### Selection from crystals that contain nitrogen by density

A crystal with a density of 8.36 g/cm³, within 0.30 g/cm³, was sought among 14 crystals that contain nitrogen. The density was calculated for one candidate after another with optB88-vdW in SIESTA 5.4.2.

Below, each candidate is given with its mean atomic mass, which was known in advance.

| candidate | structure | mean atomic mass (u) |
|---|---|---|
| Ti2SiCN2 | P3m1 | 27 |
| TaAlN2O | Fmmm | 50 |
| Ca2SiGeN4 | I-4 | 30 |
| Sr2IN | R-3m | 79 |
| InAuNCl | R3m | 90 |
| BN | Fmm2 | 12 |
| AlB2N3 | Fmm2 | 15 |
| InAgNCl | R3m | 68 |
| AlN | zinc blende | 20 |
| Hf2CN | P4/mmm | 96 |
| Hf3Nb3C2N4 | Cm | 75 |
| Ga4PN3 | P-43m | 44 |
| Zr5WN6 | C2/m | 60 |
| Sc2AlInN4 | Cmmm | 36 |

The candidates were chosen with the help of earlier results for crystals that contain nitrogen, in which a higher mean atomic mass mostly goes together with a higher density. First, BN was calculated, with a result of 2.32 g/cm³. To bring the result up, InAgNCl was taken next, as its mean atomic mass of 68 u is higher. It gave 6.25 g/cm³. Too low a result was obtained, and the next candidate, InAuNCl, was picked for its higher mean atomic mass of 90 u. Its result is 8.21 g/cm³. The search ended with InAuNCl: its value of 8.21 g/cm³ meets the target, after three runs.